### Screening crystals that contain chlorine for a set band gap

Among 8 crystals that contain chlorine, we are looking for one whose band gap is 3.578 eV, to within 0.100 eV. Each candidate is calculated in turn with rev-vdW-DF2 in Quantum ESPRESSO 7.5. All calculations start from crystal structures relaxed with PBE+D3(BJ).

We already know the mean atomic mass of all candidates, as the following table shows.

| candidate | structure | mean atomic mass (u) |
|---|---|---|
| TaSbCl | P3m1 | 112.7 |
| Zr2Br3Cl3 | P-62m | 66.1 |
| SnCl4 | P2/c | 52.1 |
| Hf2Br3Cl3 | P-62m | 87.9 |
| ZrCl4 | P2/c | 46.6 |
| ZrHfBr3Cl3 | P31m | 77.0 |
| HfCl4 | P2/c | 64.1 |
| CdCl2 | R-3m | 61.1 |

Earlier results for crystals that contain chlorine show that those with a higher mean atomic mass mostly have a smaller band gap. We use this to guide the choice among the candidates.

Starting with SnCl4, we find a band gap of 2.199 eV.

Too low. The next candidate should have a lower mean atomic mass, so we pick ZrCl4, with 46.6 u, and get 3.527 eV.

This crystal matches the target of 3.578 eV, so the search ends after two runs.